# Identification of a crystal with a specified formation energy among crystals that contain niobium

This search concerns 13 crystals that contain niobium, of which one with a formation energy within 0.100 eV/atom of −2.354 eV/atom is to be found. Each candidate is evaluated separately in CP2K with PBE. The mean atomic mass of each candidate is already known and is listed below.

```
candidate     structure  mean atomic mass (u)
Hf3NbC4            R-3m                    85
Ta2NbSbO10           Pm                    53
Ba2NbAlO6        P4/mmm                    49
ZrHf2NbN4          Cmmm                    75
K2TaNbO6           Pmm2                    45
NbMo               R-3m                    94
NbVC2            P4/mmm                    42
Nb4Al6Ag3Si3       Pmm2                    59
LaNbO4            P-4m2                    49
HfNbP              Pnma                   101
Nb2MoCN2          P-6m2                    54
NbMo3              R-3m                    95
NbWSi4             C2/m                    65
```

In earlier results for crystals that contain niobium, the mean atomic mass and the formation energy mostly rise together: a higher mean atomic mass goes with a higher formation energy. This trend is used in selecting the next candidate. Starting with LaNbO4, a value of −2.741 eV/atom was obtained. To bring the value up, the next pick had a higher mean atomic mass. It was Nb2MoCN2, whose mean atomic mass was 54 u, and the result was −0.692 eV/atom. To bring the value down, the search moved to a lower mean atomic mass: Ta2NbSbO10, with 53 u, gave −2.292 eV/atom. With this result inside the tolerance, the search among the crystals was concluded after three runs.